Problem: find the biaxial strain in the (0001) plane for which the volume per atom of GaInAsP (P3m1) is 24.41 Å³, within 0.04 Å³. Method: calculations with GFN1-xTB, carried out in tblite. Runs are possible at -2.4, -1.6, -0.8 and 0 % and at no other setting.

At -2.4 %, the first calculation gives 23.58 Å³. The value so far is too low. Since stretching a crystal usually gives it more volume, the next setting to try is -0.8 %, which gives 24.12 Å³. From a straight line through the two latest points, the target should be near +0.06 %. At 0 %, the nearest possible setting, we get 24.39 Å³. Since this value lies within the tolerance, no further run is needed.